## LiGaSe2 (R3m): adjusting the thickness of a film with (11-20) faces to reach a given ionisation energy

Our question concerns LiGaSe2 (R3m): what thickness of a film with (11-20) faces brings its ionisation energy to 6.02 eV, give or take 0.02 eV? To find out, we run MS2 calculations in GPAW 26.7.0. The crystal structures used here had been relaxed beforehand with PBE. Only 4.1, 6.1, 8.1 and 10.1 Å are available as settings for the runs, and any answer must be chosen from among them.

At 10.1 Å, where we start, the calculation gives 5.86 eV.

Run one took an extreme setting and fell short. Settings on one side are all that is left. Trying 6.1 Å gives 6.08 eV.

Since the results at 6.1 Å and 10.1 Å bracket the target, the next run is at 8.1 Å, in between, and gives 6.02 eV.

This lies within the tolerance of the target, so the search ends here.